We look for the biaxial strain in the (010) plane at which the strain normal to the plane of Ni5Pd3Si8 (Pm) reaches 5.479 %, within 0.500 %, and answer this with MACE-MPA-0 calculations in MACE. At present the workflow accepts just the settings -3, -1.5, +1.5 and +3 %.

The first result is 2.570 %, at -1.5 %. The last run leaves the value too low. It is known that a crystal that is stretched in a plane usually gets thinner across it. Accordingly, the next run takes -3 %, giving 5.376 %. This falls within the tolerance, which completes the search in two runs.